The task is to identify, among 12 crystals of space group C2/m, one with a maximum zone-centre phonon frequency without LO shift of 672.20 cm⁻¹ within 20.00 cm⁻¹. Calculations with PET-MAD-S 1.6 in UPET 0.3.1 are carried out for one candidate at a time. Earlier calculations provide the mean nearest-neighbour distance for every candidate, as set out in the following table.

| candidate | mean nearest-neighbour distance (Å) |
|---|---|
| Ga6SbPSe4 | 2.6279 |
| Ga6SbPTe4 | 2.7395 |
| SrHfRu4Si4 | 2.4756 |
| Ga6SbPS4 | 2.5317 |
| Zn3CdF8 | 2.0323 |
| CdPb5Te6 | 3.1952 |
| SrW2O6 | 1.9698 |
| Hf5NbC6 | 2.2867 |
| Zr8CN7 | 2.2934 |
| ZrTa3C2 | 2.2026 |
| YSc4InN6 | 2.2353 |
| Ge7Se5S2 | 2.6783 |

The choice among the candidates draws on earlier results for crystals of space group C2/m, in which those with a larger mean nearest-neighbour distance mostly have a lower maximum zone-centre phonon frequency without LO shift.

The first candidate is Zr8CN7, whose maximum zone-centre phonon frequency without LO shift comes out as 566.77 cm⁻¹. Because the result is too low, a candidate with a smaller mean nearest-neighbour distance followed, namely ZrTa3C2 with 2.2026 Å. The calculated value is 656.16 cm⁻¹. The result matches the target of 672.20 cm⁻¹, so this is the crystal that was looked for.